Among 15 crystals of four elements, we look for a volume per atom of 12.515 Å³. Anything within 0.600 Å³ will do. The volume per atom comes from PBE calculations in CP2K 2026.2, done for one candidate after another.

To guide the choice, we use the mean atomic mass. It is known for all candidates, as listed below.

```
candidate   structure  mean atomic mass (u)
CrW2S6O3         Cmmm                  55.0
NbCrCN         P4/mmm                  42.7
ScAlGa2N4       P-42m                  33.4
ZrMoSnC          Pmm2                  79.5
ZrTiZn2O6         R-3                  36.6
Hf2Sn2SeS7         P1                  74.8
NbW2CN2          P3m1                  83.4
SrHgPbSe3         P-6                 122.1
AuSn2SbS5        P3m1                  79.6
ZrTa2HgO8          Cm                  65.1
TiTaNb2C4        P2/m                  57.8
Lu2CoPtC2        Pmmm                 104.7
Ca2TiPbO6        I4/m                  43.1
AlBPN          Pmc2_1                  20.7
MgHgTeSe       P4/mmm                 107.9
```

In earlier results for crystals of four elements, mean atomic mass and volume per atom mostly rise together. So we pick candidates by their mean atomic mass.

We start with AuSn2SbS5. The result is 24.329 Å³. Since the value exceeds the target, the next candidate should have a lower mean atomic mass. This is ScAlGa2N4, at 33.4 u, which yields 12.207 Å³. We have found the crystal we were looking for. The search is over.